The question here is which of 10 crystals of three elements has a maximum zone-centre phonon frequency without LO shift of 161.6 cm⁻¹, within 20.0 cm⁻¹. The maximum zone-centre phonon frequency without LO shift is calculated for one candidate at a time with MACE-MPA-0 in MACE 0.3.16. The following table gives the known mean atomic mass of every candidate.

| candidate | structure | mean atomic mass (u) |
|---|---|---|
| Na4GeO3 | Cc | 27 |
| NbV3C4 | P4/mmm | 37 |
| KLuS2 | R-3m | 70 |
| CuAuSn | I4/mmm | 126 |
| NbW3C4 | P4/mmm | 87 |
| AlIn5Ni3 | P3m1 | 86 |
| Y4P2Te3 | P-6m2 | 89 |
| AlCo2Sb | Pmn2_1 | 67 |
| MgZrN2 | R-3m | 36 |
| Zn3As2O8 | C2/c | 36 |

Within crystals of three elements, earlier results show that the maximum zone-centre phonon frequency without LO shift is mostly lower where the mean atomic mass is higher. This tendency guides the selection. A first calculation for Y4P2Te3 yields 209.2 cm⁻¹. The result is too high, so the next candidate should have a higher mean atomic mass: CuAuSn, at 126 u, which gives 159.1 cm⁻¹. Since the result is close enough to the target of 161.6 cm⁻¹, this is the crystal sought, found after two runs.